The question is at which biaxial strain in the (001) plane the density of Si4Sn (Cm) reaches 3.19 g/cm³, to within 0.01 g/cm³. We answer it by calculation with MACE-MPA-0 in MACE 0.3.16. The calculations are limited to a fixed set of settings, namely -2.4, -1.2, 0, +1.2 and +2.4 %, and no values in between are available.

The first run, at 0 %, gives 3.30 g/cm³. The value so far is too high. Since stretching a crystal usually lowers its density, the next setting should lie on the side this indicates, and so we take +2.4 %, which gives 3.19 g/cm³. That lies within the tolerance of the target, so the search ends here.